Goal: among 12 crystals of the Cu3Au type, find one with a Young's modulus of 451.72 GPa, within 20.00 GPa. Young's modulus is calculated one candidate at a time with PET-OMAD-S in UPET 0.3.1. Earlier calculations supply volume per atom for all candidates, listed below.

\begin{tabular}{lr}
\hline
candidate & volume per atom (Å³) \\
\hline
Ag3Hg & 17.5 \\
Rh3Ir & 13.6 \\
CuPt3 & 14.2 \\
Li3Cu & 14.9 \\
LaPb3 & 29.5 \\
AgPd3 & 15.0 \\
BaBi3 & 32.4 \\
ZnPt3 & 14.5 \\
LuTl3 & 25.3 \\
Sn3Pb & 27.3 \\
Rh3Ru & 13.4 \\
Pd3Pb & 16.5 \\
\hline
\end{tabular}

Earlier results on crystals of the Cu3Au type show a trend: where volume per atom is larger, Young's modulus is mostly lower. Candidates are chosen with this in mind. LuTl3 is run first and gives 26.12 GPa. The result is below target, so Rh3Ru, with a smaller volume per atom of 13.4 Å³, is next. It gives 462.27 GPa. The result is close enough to 451.72 GPa, so this crystal is the one. Search finished.